## Minimum direct gap of GaInAsP (P-4m2) as a function of biaxial strain in the (001) plane

Calculations with PBE0@PBE in GPAW 26.7.0 were used to determine the biaxial strain in the (001) plane at which the minimum direct gap of GaInAsP (P-4m2) reaches 1.859 eV, within 0.006 eV. All calculations were performed on structures previously relaxed with PBEsol. No settings other than -0.75, 0, +0.75 and +1.5 % were considered in the calculations.

The search is started at 0 %, where 1.830 eV is obtained. The value is too low. Since one run does not show which way to go, a second run is made at +0.75 %. It gives 1.798 eV. By a linear estimate from the last two runs, the target lies at about -0.68 %. The run is made at the nearest available setting, -0.75 %, and gives 1.860 eV. This value lies within the tolerance, so the search was concluded after three runs.